**Selecting crystals that contain phosphorus by their density**

We looked for a density of 3.8 g/cm³, within 0.1 g/cm³, among 14 crystals that contain phosphorus. One candidate at a time was calculated with LDA in Quantum ESPRESSO 7.5.

The candidates and their known mean atomic mass are listed below.

```
candidate,structure,mean atomic mass (u)
GePbAsP,R3m,96.43
MgGeAsP,I2_12_12_1,50.71
GaBPN,P-6m2,31.38
Hf2Ru2AsP,P-6,110.84
Al2AsP,I-42d,39.96
Al5GaSb3P3,Cm,55.24
La4MgP4O,P-43m,71.98
Ga3As2P,I-4m2,65.00
CaCd2P2,P-3m1,65.37
Ga3SbP2,I-4m2,65.48
Al2GaP3,P3m1,36.10
In3As2P,I-4m2,87.55
CrP,NiAs type,41.48
CaBe2P2,P-3m1,24.01
```

Among crystals that contain phosphorus, a higher mean atomic mass mostly goes with a higher density, according to earlier results. We use this to guide the search.

1. We started with La4MgP4O, which gave 5.1 g/cm³.
2. Since the value was above the target, we chose a crystal with a lower mean atomic mass. The choice was Al5GaSb3P3, at 55.24 u, which gave 3.8 g/cm³.

It is therefore the crystal that was looked for. The search required two runs.